Target: a minimum direct gap of 0.83 eV, within 0.10 eV, among 10 crystals of space group C2/m that contain chlorine. Each candidate is calculated in turn with PBE+D3 in CP2K 2026.2.

Earlier calculations give the following values of formation energy for the candidates.

```
candidate    formation energy (eV/atom)
Zn3Bi2S2Cl8                     -0.9684
Hg3Bi2S2Cl8                     -0.8110
InAgCl4                         -1.0144
NaInCl4                         -1.5016
Bi4PClO4                        -0.7859
CaMgCl4                         -2.2009
MgZnCl4                         -1.5586
InAuCl4                         -0.7620
Cd3Bi2S2Cl8                     -0.9848
Mg3Bi2S2Cl8                     -1.2398
```

Earlier results for crystals of space group C2/m that contain chlorine show that those with a higher formation energy mostly have a smaller minimum direct gap. This was used to guide the choice. For InAgCl4, taken first, the minimum direct gap is 1.75 eV. To bring the result down, InAuCl4 is calculated next, with a higher formation energy of -0.7620 eV/atom. It gives 0.77 eV. The crystal sought has been found.